Using bond-order in LAMMPS 22 Jul 2025, I look for the strain along [0001] under uniaxial stress at which the transverse strain of Cd4TeSe3 (P3m1) equals 0.884 %, within 0.090 %. I can only run the calculations at -3, -1.5, +1.5 and +3 %, so the answer must be picked from these settings.

At +3 %, the first result is -0.866 %. With the value too low, I look at what we know: a crystal that is stretched in one direction usually shrinks across it. This points me to -1.5 %, and that run gives 0.465 %. By a straight line through the two most recent points, the target lies at about -2.9 %. At -3 %, the closest setting I can use, I get 0.908 %. This meets the target of 0.884 % within the tolerance, and the search stops.